For GaInSbAs (Pmm2), the aim was to find the strain along [100] under uniaxial stress at which the density came to 5.378 g/cm³, to within 0.007 g/cm³. This was done by calculations with PBE, using VASP. No settings other than -2.4, -1.2, 0, +1.2 and +2.4 % could be used for the runs.

The first run, at +2.4 %, gave 5.240 g/cm³. So far the result had been too low. It is known that stretching a crystal usually lowers its density. The search therefore moved to 0 %, and this gave 5.304 g/cm³. The last two runs, joined by a straight line, pointed to about -2.8 %. The next run was therefore made at -2.4 %, the nearest setting available, and gave 5.375 g/cm³. This lay within the tolerance of the target, and the search ended there after three runs.